## Tuning the maximum zone-centre phonon frequency without LO shift of BP (zinc blende) by biaxial strain in the (001) plane

This section determines, by r2SCAN+D3(BJ)-ATM calculations in the unnamed code, the biaxial strain in the (001) plane for which the maximum zone-centre phonon frequency without LO shift of BP (zinc blende) is 808.30 cm⁻¹, within 1.00 cm⁻¹. The admissible settings for a run are limited to 0, +0.75, +1.5 and +2.25 %.

The first run, at 0 %, gives 825.57 cm⁻¹. At the limit of the range the value obtained was higher than required. The search therefore moves inward to +1.5 %, for which the calculation gives 808.00 cm⁻¹. This satisfies the tolerance. In total the search comprised two runs.